For B2SbAs (P-4m2), the biaxial strain in the (001) plane is changed until the mean nearest-neighbour distance comes to 2.1318 Å, within 0.0020 Å. Method: r2SCAN. Program: VASP. Runs are available only at -2, -1, 0, +1 and +2 %.

The search starts at 0 %. The result is 2.1486 Å.
Current value: too high. It is known that stretching a crystal usually moves its atoms apart. That points to −2 %, which gives 2.1253 Å.
A straight line through the last two runs reaches the target at about −1.4 %. The nearest setting available is −1 %. It gives 2.1369 Å.
Settings −2 % and −1 % bracket the target of 2.1318 Å. Both miss the tolerance. −1 % comes closest, with 2.1369 Å. The target would be reached at about −1.4 % on a straight line between them.